Tuning the volume per atom of Zn2SeS (P3m1) by biaxial strain in the (0001) plane

For Zn2SeS (P3m1), we seek the biaxial strain in the (0001) plane at which the volume per atom equals 20.773 Å³ within 0.050 Å³, using PBEsol calculations in the unnamed code. For reference, the available settings are -3.6, -2.4, -1.2 and 0 %, and no others.

The search starts at -3.6 %, with a result of 19.742 Å³.

It is known that stretching a crystal usually gives it more volume. With the current value too low, the next setting to try is -2.4 %, which yields 20.075 Å³.

A linear estimate from the last two runs puts the target near +0.1 %. The closest setting that can be used is 0 %, and it gives 20.748 Å³.

This falls within the tolerance, so the search is complete.